Target density for Ba3Ti2SnO9 (Cmmm): search over the pressure

For Ba3Ti2SnO9 (Cmmm), the pressure is to be found at which the density comes to 6.626 g/cm³, with a tolerance of 0.020 g/cm³. The runs are done with r2SCAN in VASP 6.6.1. No settings other than 0, 2.5, 5 and 10 GPa are accessible for the runs.

The first run is made at 0 GPa, and 6.446 g/cm³ is obtained.

Because pressure raises the density, a value that is too low indicates on which side the next setting should lie. The setting 2.5 GPa was taken and yielded 6.537 g/cm³.

From a straight line through the last two results, the target is expected near 4.9 GPa. The run is made at 5 GPa and gives 6.624 g/cm³.

This result is accepted, as it falls within the tolerance of the target. The search required three runs.

All runs described above are listed in the table below, in the order in which they were carried out.

```json
[
  {"pressure (GPa)": 0, "density (g/cm³)": 6.446},
  {"pressure (GPa)": 2.5, "density (g/cm³)": 6.537},
  {"pressure (GPa)": 5, "density (g/cm³)": 6.624}
]
```